The task is to find the share of Mo replaced by Ti at which MoB2 (P6/mmm) has a density of 7.4 g/cm³, within 0.1 g/cm³. Calculations with PBE, run in GPAW 26.7.0, provide the answer. The available runs cover 0, 33.3, 66.7 and 100 % and nothing in between.

A first run at 66.7 % returns 5.5 g/cm³.

The value is below the target. One point gives no direction, so we try 0 % next and get 7.4 g/cm³.

This lies close enough to the target to end the search.